Calculations with GLLB-SC in GPAW, carried out for one candidate at a time, are used to find which of 10 crystals that contain fluorine has a band gap of 5.87 eV within 0.40 eV. Before these calculations, the structures had been relaxed using PBE.

The table below lists the candidates together with their known mean atomic mass.

```
candidate         structure  mean atomic mass (u)
CaLiAlF6               P312                    21
Ca2SbF                 R-3m                    55
AlF3                   R-3c                    21
BaSr3F8               Pm-3m                    46
PtPbF6                 R-3m                    65
BaCdAsF              P4/nmm                    86
InOF                   Fddd                    50
Y4N3F3                 P2/m                    45
CsCdF3     cubic perovskite                    60
KCaCO3F               P-6m2                    23
```

The choice of candidates rests on a trend seen in earlier results for crystals that contain fluorine, where a higher mean atomic mass mostly comes with a smaller band gap. The initial calculation, for BaCdAsF, yields 1.67 eV. The value lies below the target. The search therefore moves to CsCdF3, with a lower mean atomic mass of 60 u, and obtains 6.30 eV. The last two results, taken on a straight line, point to a mean atomic mass of about 62 u. The closest remaining crystal, PtPbF6 with 65 u, gives 3.31 eV. The search ended without a match. The results so far and the rule that guided the search place the wanted crystal at a mean atomic mass between 60 u and 65 u, but none of the untried candidates lies in that range. The closest result was that of CsCdF3, at 6.30 eV.